Task: among 13 crystals that contain scandium, find one with a band gap of 2.40 eV, within 0.20 eV. The band gap is calculated one candidate at a time with r2SCAN in VASP 6.6.1. For each candidate, earlier calculations have already given the formation energy:

| candidate | structure | formation energy (eV/atom) |
|---|---|---|
| YSc2GaN4 | I4/mmm | −1.546 |
| YScGaN3 | P3m1 | −1.389 |
| YSc2AlN4 | R3m | −1.851 |
| ScIn2N3 | Cmc2_1 | −0.719 |
| Sc2ZnGeO6 | P4/mmm | −2.134 |
| Sc2O3 | Pbcn | −3.823 |
| Sc7Ti | P-6m2 | 0.047 |
| BaSrScBiO6 | R3 | −2.697 |
| ScTaO4 | I4_1/a | −3.449 |
| Y4ScAs5 | I4/m | −1.779 |
| ScAlGa4In2As8 | Pm | −0.492 |
| ScAsO4 | I-4 | −2.350 |
| ScGaO3 | R32 | −2.933 |

In earlier results on crystals that contain scandium, formation energies and band gaps mostly move in opposite directions: a higher formation energy, a smaller band gap. That guides the choice. ScGaO3 comes first, with a band gap of 4.55 eV. To bring the value down, the next candidate has a higher formation energy: YSc2GaN4 (−1.546 eV/atom). It returns 0.91 eV. Linear estimate from the last two results: a formation energy near −2.114 eV/atom. Of the remaining candidates, Sc2ZnGeO6, at −2.134 eV/atom, comes nearest. Result: 0.00 eV. Against the tendency, Sc2ZnGeO6 landed further from the target. Clearly formation energy alone does not decide. To bring the value up, the next candidate has a lower formation energy: BaSrScBiO6 (−2.697 eV/atom). It returns 2.45 eV. BaSrScBiO6 meets the target with 2.45 eV, after four runs.